At which share of Al replaced by Ga does the Poisson's ratio of Al5InAs5P (Cm) reach 0.247, within 0.001? This is answered here by calculations with PET-OMat-S in UPET. For reference, the available settings are 0, 40, 60, 80 and 100 %, and no others.

Starting at 60 %, the calculation gives 0.249.

That lies too high. To see how the value responds, a second run follows at 80 %, giving 0.247. The result meets the target within the tolerance, which ends the search after two runs.